The question is which biaxial strain in the (001) plane brings the maximum atomic spin moment of Fe2PtRu (P4/mmm) to 2.496 μB, within 0.005 μB. Calculations with PBEsol in GPAW 26.7.0 answer it. Runs are possible only at -0.5, 0, +0.5 and +1 %.

At +0.5 %, the first result is 2.527 μB. The value is too high, and one run gives no direction. So the next run is at −0.5 %. It gives 2.464 μB.

A straight line through the last two runs reaches the target near +0.01 %. The nearest available setting is 0 %. It gives 2.496 μB. This meets the target of 2.496 μB within the tolerance. The search stops after three runs.